Matching a target Fermi velocity within a set of elemental crystals

Among 8 elemental crystals, one with a Fermi velocity of 6.03 ×10⁵ m/s, within 0.30 ×10⁵ m/s, was searched for by calculating candidates one by one with optB88-vdW in Quantum ESPRESSO. Earlier calculations provide the volume per atom for every candidate, as given below.

```
candidate  structure  volume per atom (Å³)
Ir               fcc                14.583
Al          P6_3/mmc                17.160
Ag               fcc                17.703
Rh               fcc                14.099
Ag          P6_3/mmc                17.487
Re               hcp                14.950
Pd          P6_3/mmc                15.303
Au               fcc                17.942
```

The choice of the next candidate was based on earlier results for elemental crystals, in which a larger volume per atom mostly accompanies a higher Fermi velocity.

For Ir, the first candidate, the calculated Fermi velocity is 7.50 ×10⁵ m/s. With the value above the target, we turned to Rh, whose volume per atom is smaller at 14.099 Å³, giving 5.86 ×10⁵ m/s. No other candidates were needed, because this crystal meets the target of 6.03 ×10⁵ m/s within the tolerance.